Matching a target formation energy within a set of crystals that contain aluminium

The goal is a formation energy of -0.31 eV/atom, within 0.05 eV/atom, among 17 crystals that contain aluminium. The candidates are calculated one by one with r2SCAN in GPAW. Earlier calculations already give the mean nearest-neighbour distance of each candidate, as listed in the table below.

| candidate | structure | mean nearest-neighbour distance (Å) |
|---|---|---|
| AlIn3Te4 | Cmcm | 2.841 |
| LiAl | Fd-3m | 2.753 |
| AlIn7As8 | Pmm2 | 2.592 |
| ZnAl2GeO6 | P-6m2 | 1.848 |
| Ta3Nb3Al2 | Pmm2 | 2.626 |
| Al2GaInSb4 | Cm | 2.677 |
| Al2InBi2As | Cm | 2.604 |
| Al5Sb4As | Cm | 2.592 |
| InAlN2 | P-4m2 | 1.977 |
| HfNbAlC | P-3m1 | 2.387 |
| Al2HgC2 | P-3m1 | 2.165 |
| Al8CuAg3 | C222 | 2.612 |
| Al3GaSbAs3 | Pm | 2.486 |
| Al4Cu2AsPSe4 | C222 | 2.401 |
| Nb3AlPtMo3 | R3 | 2.586 |
| Mg2AlCuSe4 | I-42m | 2.452 |
| Al4In2P5N | Cm | 2.256 |

Since earlier results for crystals that contain aluminium show that those with a larger mean nearest-neighbour distance mostly have a higher formation energy, we let the mean nearest-neighbour distance guide which candidate comes next.

A first calculation for Al2InBi2As gives a formation energy of -0.17 eV/atom. The target lies below this value. The next crystal should have a smaller mean nearest-neighbour distance, and Nb3AlPtMo3, at 2.586 Å, is chosen. Its result is -0.28 eV/atom. Since the result agrees with the target value, -0.31 eV/atom, within the tolerance, this is the crystal we wanted.